Finding the share of K replaced by Ag that gives K (fcc) the right lattice parameter a

The aim here is to find the share of K replaced by Ag at which the lattice parameter a of K (fcc) reaches 5.63 Å, within 0.10 Å. Calculations with PET-OMAD-S in UPET provide the answer. Because runs can only be performed at 0, 25, 75 and 100 %, the question comes down to choosing among these settings.

The search begins at 0 %, where the result is 6.57 Å. The search began at the edge of the range, where the result turned out too high. That narrowed the options to settings on one side only, and the following run, with 75 %, gives 4.37 Å. On a linear estimate, the target lies at about 32 %. The nearest setting that can be used is 25 %, and it gives 5.62 Å. This result is close enough to the target of 5.63 Å, and the search stops.